The question is which share of Si replaced by Ge gives Si2N2O (Cmc2_1) a volume per atom of 13.48 Å³, allowing 0.09 Å³. It is settled by LDA calculations in the unnamed code. Calculations are available only at the following settings: 0, 25, 50, 75 and 100 %.

Starting at 75 % yields 13.04 Å³. This is too low. A single run does not show which way to go, so a second run is made at 25 %. It gives 12.14 Å³. Drawing a straight line through the two latest results puts the target near 99 %. At 100 %, the nearest setting, the result is 13.53 Å³. With that, the result lies within the tolerance, and the search stops after three runs.